For TaNbP2 (Imm2), the biaxial strain in the (010) plane is varied until the in-plane stress comes within 0.3 GPa of -1.9 GPa. All runs use PET-OMat-S in UPET. Runs are available only at -1, -0.5, +0.5 and +1 %.

First run: -3.3 GPa at -1 %. The last result was too low. The choice of the next setting follows from the fact that more stretching needs more tensile stress. That setting is -0.5 %. It yields -1.7 GPa. This lies close enough to the target of -1.9 GPa. The search stops after two runs.